This section seeks the thickness of a hydrogen-capped film with (10-11) faces that brings the electron affinity of Si (P6_3/mmc) to 3.62 eV within 0.02 eV, using a series of HSE12s calculations in the unnamed plane-wave code. The structures used here are those obtained from a previous relaxation with HSE06. The set of settings at which calculations were possible is limited to 4.4, 7.3, 10.3 and 13.2 Å.

The starting point is 10.3 Å, for which the calculation returns 3.56 eV.
This value is too low. Since a single run does not indicate in which direction to proceed, a second calculation is made at 7.3 Å, which yields 3.47 eV.
The change took the value further from the target. Reversing direction, a run at 13.2 Å gives 3.61 eV.
The result is therefore within the tolerance, and the search concludes.